We look for a crystal among 8 sheets that contain cadmium whose band gap is 3.02 eV, to within 0.10 eV. Each candidate is calculated separately with LDA, using GPAW. Earlier calculations already give the mean nearest-neighbour distance for every candidate. These values are collected in the following table.

| candidate | form | mean nearest-neighbour distance (Å) |
|---|---|---|
| CdCl2 | single layer | 2.590 |
| ZnCd3I8 | single layer | 2.871 |
| CdSnSe2 | single layer | 2.598 |
| ZnCd3F8 | single layer | 2.117 |
| Cd2TeSe | single layer | 2.753 |
| ZnCd3Cl8 | single layer | 2.511 |
| ZnCd3Br8 | single layer | 2.661 |
| CdBr2 | parallel, Br over a deeper Br | 2.734 |

The choice is guided by earlier results for sheets that contain cadmium. In those, crystals with a larger mean nearest-neighbour distance mostly show a smaller band gap.

We start with ZnCd3I8 and obtain a band gap of 2.17 eV. That is too low, so a crystal with a smaller mean nearest-neighbour distance is next: CdBr2, with a mean nearest-neighbour distance of 2.734 Å. It gives 2.97 eV. This value matches the target of 3.02 eV, so the crystal is the one sought, and we stop here.